### Finding the biaxial strain in the (10-10) plane that gives MnFe2 (CdI2 type) a chosen Fermi velocity

For MnFe2 (CdI2 type), we want the biaxial strain in the (10-10) plane that gives a Fermi velocity of 3.088 ×10⁵ m/s within 0.005 ×10⁵ m/s. Calculations with revTPSS in VASP 6.6.1 settle this. The crystal structures were relaxed beforehand with PBE. The set of possible settings is limited to -1.5, -0.75, 0, +0.75 and +1.5 %.

Starting at +1.5 %, we get 3.041 ×10⁵ m/s. Since the first run already used a setting at the edge of the range and gave too low a value, only one direction is left. The run with +0.75 % gives 3.087 ×10⁵ m/s. That is close enough to the target of 3.088 ×10⁵ m/s, and the search stops.